Matching a wanted maximum zone-centre phonon frequency without LO shift within crystals that contain vanadium

The target is a maximum zone-centre phonon frequency without LO shift of 216.7 cm⁻¹, within 20.0 cm⁻¹, and the candidates are 12 crystals that contain vanadium. Calculations with MACE-MPA-0 in MACE are run for one candidate after another.

For each candidate, the bulk modulus is already known from previous calculations and is listed below.

| candidate | bulk modulus (GPa) |
|---|---|
| Ta2VCN2 (Pm) | 215.10 |
| Ti3VSi4 (Pmmm) | 137.72 |
| ScVSi4 (F222) | 140.95 |
| NbVN2 (P321) | 275.03 |
| HfVMn2 (Heusler) | 183.07 |
| TaVSiC (R3m) | 176.08 |
| VIrSi2 (Pmc2_1) | 173.76 |
| VWC2 (P-3m1) | 430.87 |
| VAlCo2 (P4/mmm) | 182.38 |
| Nb2VCN2 (I4mm) | 270.91 |
| V2ZnSe4 (spinel) | 66.73 |
| Ta4V (Fmmm) | 194.53 |

For crystals that contain vanadium, earlier results indicate that the maximum zone-centre phonon frequency without LO shift is mostly higher where the bulk modulus is higher. The search uses this to decide which candidate to try.

The search begins with Ta2VCN2, which gives 571.6 cm⁻¹. Because the value is too high, the search turns to V2ZnSe4, which has a lower bulk modulus (66.73 GPa). The calculation gives 235.2 cm⁻¹. With this result inside the tolerance, the crystal is identified, and the workflow stops after two runs.